I look among 15 crystals of space group P4/mmm for one with a formation energy of -0.7993 eV/atom within 0.1000 eV/atom, calculating each candidate in turn with MACE-MPA-0 in MACE.

Earlier calculations provide the mean nearest-neighbour distance for each candidate, as follows.

\begin{tabular}{lr}
\hline
candidate & mean nearest-neighbour distance (Å) \\
\hline
Hf3GeO8 & 2.1667 \\
Ca2Cd2SO3 & 2.3417 \\
ZrTaN2 & 2.2590 \\
ZrHfCd2O6 & 2.2159 \\
CaZr2PbO6 & 2.2545 \\
Mn2Ni9Pt & 2.5319 \\
ZnCuPb2O4 & 2.0516 \\
Ba2ZrSnO6 & 2.2723 \\
Ta2MnFe & 2.6448 \\
YCd4SbS2O2 & 2.4747 \\
Sc2BiBrO4 & 2.1935 \\
Al2RhMo & 2.6313 \\
CdFeCo2 & 2.5290 \\
ZrHfO4 & 2.2083 \\
ZrAl2PbO6 & 2.0060 \\
\hline
\end{tabular}

Among crystals of space group P4/mmm, those with a larger mean nearest-neighbour distance have mostly shown a higher formation energy in earlier results. I relied on this when selecting candidates.

The first candidate is Ta2MnFe, with a formation energy of -0.2406 eV/atom. That is too high, so I take a crystal with a smaller mean nearest-neighbour distance next: Mn2Ni9Pt, with 2.5319 Å. It gives -0.0956 eV/atom. Contrary to the rule of thumb, Mn2Ni9Pt took the value further from the target. The mean nearest-neighbour distance clearly does not decide everything, and I go on. To bring the value down, I pick YCd4SbS2O2, with a smaller mean nearest-neighbour distance (2.4747 Å), and get -0.8463 eV/atom. It matches the target of -0.7993 eV/atom, so the search ends with this crystal.